There are 14 crystals that contain sulfur to choose from. The aim is a minimum direct gap of 1.83 eV, within 0.07 eV. Candidates are calculated one after the other with r2SCAN+D3(BJ) in the unnamed code. For every candidate, the mean atomic mass is known beforehand. The following table gives it.

\begin{tabular}{lr}
\hline
candidate & mean atomic mass (u) \\
\hline
Ga3InS4 (P3m1) & 56.53 \\
Al8Se5S3 (P3m1) & 44.18 \\
ZnCu2SiS4 (Pmn2\_1) & 43.60 \\
Ga4TeSeS2 (P3m1) & 68.70 \\
Ga2S3 (R-3m) & 47.13 \\
WMo3S8 (Pmm2) & 60.68 \\
H2C9S2I2N2 (P-1) & 26.83 \\
Ga4In2SeS5 (Cm) & 62.32 \\
ScSiS3 (P-31m) & 33.84 \\
Sb2S3 (Pnma) & 67.94 \\
MgS (NiAs type) & 28.18 \\
In3TeSeS (Cm) & 97.18 \\
H5C5SN3 (P-1) & 9.94 \\
MoSeS (P3m1) & 68.99 \\
\hline
\end{tabular}

We use a rule from earlier results for crystals that contain sulfur. In these crystals, the minimum direct gap mostly falls as the mean atomic mass rises. So a higher mean atomic mass points to a smaller minimum direct gap.

The first crystal tried is Sb2S3. The result is 1.62 eV.

The value lies below the target. So the next candidate should have a lower mean atomic mass. We take Ga4In2SeS5, whose mean atomic mass is 62.32 u. The result is 1.50 eV.

The result for Ga4In2SeS5 moved away from the target. This goes against the rule of thumb. So the mean atomic mass is not all that counts. The search goes on. Since the result is too low, the next candidate has a lower mean atomic mass. It is Ga3InS4, whose mean atomic mass is 56.53 u. The calculation gives 1.80 eV.

The value meets the target of 1.83 eV. The search ends with this crystal.